For NiBi (NiAs type), the strain along [0001] under uniaxial stress is to be found at which the mean nearest-neighbour distance equals 2.668 Å within 0.002 Å. Runs are made with optB88-vdW in VASP 6.6.1. Calculations are available only at the settings -2, -1, 0, +1 and +2 %.

The initial run is carried out at 0 % and gives 2.692 Å.

Because stretching a crystal usually moves its atoms apart, a value that is too high indicates on which side the search should continue. Accordingly, -2 % is tried next, and 2.667 Å is obtained. The target of 2.668 Å is thus reached within the tolerance, and the search ends here.